Matching a required minimum direct gap within crystals that contain lead

Candidates are taken from 12 crystals that contain lead and calculated one by one with SIESTA at the LDA level, until one has a minimum direct gap within 0.07 eV of 1.39 eV. All structures had been relaxed beforehand using PBE.

Known values of mean atomic mass for all candidates:

| candidate | structure | mean atomic mass (u) |
|---|---|---|
| ScPb2SbO6 | P4/mmm | 68 |
| Sc2SnPbO6 | R3 | 51 |
| HfSnPb2O6 | P4/mmm | 81 |
| CsPbI2Cl | P4/mmm | 126 |
| ZrHfPb2O6 | P4/mmm | 78 |
| SrZr2PbO6 | P4mm | 57 |
| Pb8Te3Se4S | P3m1 | 149 |
| HgSnPb4Te6 | P-3m1 | 159 |
| Cs2GePbBr6 | P4/mmm | 103 |
| Zn2Pb4Te5Se | Pm | 140 |
| Pb6Te2SeS3 | P2/m | 139 |
| MgPb4Te2Se3 | Cm | 135 |

In earlier results for crystals that contain lead, mean atomic mass and minimum direct gap mostly move in opposite directions: a higher mean atomic mass means a smaller minimum direct gap. This informs which candidate is tried. Candidate 1: SrZr2PbO6, result 3.24 eV. The value is too high. MgPb4Te2Se3, whose mean atomic mass is higher at 135 u, is calculated next and gives 0.91 eV. Fitting a straight line to the last two points gives a mean atomic mass of about 119 u. CsPbI2Cl, at 126 u, is the nearest match left. It yields 1.41 eV. This crystal fits the search, which ends after three runs.